This part of the data set asks at which pressure the band gap of AlGa2P2N (Imm2) reaches 0.70 eV, within 0.02 eV. The answer comes from calculations with r2SCAN+rVV10 in VASP 6.6.1. Before these calculations, all structures were relaxed with a different method, PBE. The settings covered by the runs are 0, 5, 10 and 20 GPa. No other settings can be checked with this data.

The first setting tried is 10 GPa, and the result is 0.81 eV. That is too high, but one result alone does not tell which way to move. So the next run is at 0 GPa, which gives 0.67 eV. The target lies between the results at 0 GPa and 10 GPa, so the next run is at 5 GPa, between the two. It gives 0.75 eV. No setting meets the tolerance. The target of 0.70 eV lies between the results for 0 GPa and 5 GPa, which are neighbouring settings, but neither result is close enough. The closest is 0 GPa, with 0.67 eV. A straight line between the two results reaches 0.70 eV at about 1.9 GPa.